The question here is at which strain along [100] under uniaxial stress the band gap of Ba3SrSn4O12 (Pmm2) reaches 1.05 eV, within 0.01 eV. We answer it with calculations using PBE+D3(BJ) in SIESTA. All crystal structures were first relaxed with PBEsol, and the calculations were then done on those structures. Calculations are available only at the following settings: -2.4, -1.2, 0, +1.2 and +2.4 %.

The first run, at 0 %, gives 1.13 eV. This value is too high. With only one run we cannot tell in which direction to move, so we try +1.2 % next and get 1.06 eV. This meets the target within the tolerance. In total the search took two runs.